Among 10 crystals of space group Cm that contain tellurium, we look for one with a shear modulus of 17 GPa, within 1 GPa. We calculate candidates one by one with PBEsol in VASP. The next table collects the formation energy for each candidate, as found in earlier calculations.

```
candidate       formation energy (eV/atom)
Bi3SbTe4Se2                        −0.2442
Cd3HgTe2SeS                        −0.3769
MgCd3Te4                           −0.4842
Mg3Zn3Te2Se4                       −0.8021
MgCd2Te2Se                         −0.5952
MgZn2Al3Sb3Te3                     −0.3038
ZnInAgTe3                          −0.2659
MgCdTe2                            −0.5956
Mg3Zn2CdTe6                        −0.5938
NaPTeH2O3                          −1.3906
```

For crystals of space group Cm that contain tellurium, earlier results link a higher formation energy to a higher shear modulus in most cases. We let this steer the search. We start with NaPTeH2O3, whose shear modulus comes out at 12 GPa. Too low. A higher formation energy should help, so we try Mg3Zn3Te2Se4 (−0.8021 eV/atom) and get 18 GPa. This crystal meets the requirement, and we end the search.